# Tuning the lattice parameter c of Rb2Sn2I3Cl3 (Pmmm) by pressure

At what pressure is the lattice parameter c of Rb2Sn2I3Cl3 (Pmmm) equal to 12.27 Å, within 0.02 Å? We answer with PBEsol runs in SIESTA. The available settings are limited to 0, 0.5, 1 and 2 GPa.

At 2 GPa, the first run gives 12.08 Å.

So far the result is too low, and pressure usually shortens the lattice parameters. This points to 0.5 GPa, which gives 12.28 Å. This lies within the tolerance, so the search ends after two runs.